Task: set the pressure so that the volume per atom of FeW (Cmmm) is 13.08 Å³, within 0.04 Å³. Method: EAM. Program: LAMMPS. Calculations can be done at 0, 5, 10 and 15 GPa and at no other setting.

At 0 GPa, the first run gives 13.83 Å³. The value so far is too high. Since pressure lowers the volume per atom, the next setting is 5 GPa. It gives 13.56 Å³. A linear estimate from the last two runs gives about 13.9 GPa. The run is made at 15 GPa, the nearest setting. Result: 13.07 Å³. This lies within the tolerance. The search is complete after three runs.